### Searching crystals of two elements for a given transverse speed of sound

Which of 14 crystals of two elements has a transverse speed of sound of 4.596 km/s, within 0.100 km/s? We calculate the transverse speed of sound with PBE in the unnamed code, one candidate at a time. For each candidate, the mean nearest-neighbour distance is already known from previous calculations. The table collects these values.

| candidate | structure | mean nearest-neighbour distance (Å) |
|---|---|---|
| SrCa5 | C2/m | 3.9363 |
| GeSn | zinc blende | 2.6918 |
| ZrV2 | cubic Laves | 2.7490 |
| AlRh | R-3m | 2.5865 |
| RbF | rock salt | 2.8716 |
| ZnO | rock salt | 2.1650 |
| In2Te5 | I4/m | 2.8904 |
| SrCa2 | C2/c | 3.9883 |
| Ge3P4 | P6_3/m | 2.3661 |
| Li7Ge2 | Cmmm | 2.6034 |
| ZrSi2 | Cmcm | 2.5840 |
| BP | wurtzite | 1.9642 |
| GeSe | rock salt | 2.8320 |
| VO2 | fluorite | 2.0557 |

The choice of the next candidate follows a trend seen in earlier results for crystals of two elements: a larger mean nearest-neighbour distance mostly comes with a lower transverse speed of sound.

We begin with ZrSi2, which gives 4.416 km/s.

The value lies below the target. We therefore choose ZnO, with a smaller mean nearest-neighbour distance of 2.1650 Å, and obtain 3.029 km/s.

The rule of thumb fails for ZnO, whose result lies further from the target. The mean nearest-neighbour distance therefore does not determine everything, and we carry on. Since the result falls short of the target, the next candidate has a smaller mean nearest-neighbour distance. We take BP (1.9642 Å) and find 7.417 km/s.

From a linear estimate through the last two points, the target requires a mean nearest-neighbour distance near 2.0933 Å. The nearest remaining candidate is VO2, at 2.0557 Å, which gives 4.554 km/s.

Here the result agrees with the target of 4.596 km/s, which identifies this crystal as the one sought.